**Density of ZrNbMo2N4 (P2/m) as a function of biaxial strain in the (001) plane**

Target for ZrNbMo2N4 (P2/m): density of 8.55 g/cm³, tolerance 0.02 g/cm³. The setting varied is biaxial strain in the (001) plane. Calculations use r2SCAN in the unnamed code. Runs are possible only at -1.5, -0.75, 0, +0.75 and +1.5 %.

Run 1: 0 %, result 8.37 g/cm³.

Current result: too low. Because stretching a crystal usually lowers its density, −1.5 % is the setting to try next. The run gives 8.56 g/cm³.

That meets the target of 8.55 g/cm³ within tolerance. Search closed after two runs.

Interpolated setting for exactly 8.55 g/cm³: about −1.421 %.